This search looks for the strain along [001] under uniaxial stress giving Cs2YAgCl6 (Fm-3m) a volume per atom of 31.3 Å³, with a tolerance of 0.1 Å³. Each run is a PET-MAD-S 1.6 calculation in UPET. Only 0, +1.5, +3 and +4.5 % are on offer as run settings.

At 0 % the calculation returns 30.9 Å³. Current result too low. Physically, stretching a crystal usually gives it more volume. That points towards +1.5 %, which returns 31.1 Å³. A straight line through the last two runs reaches the target at about +3.0 %. The nearest setting available is +3 %, which gives 31.4 Å³. Inside the tolerance, so no further runs are needed. Three runs in all.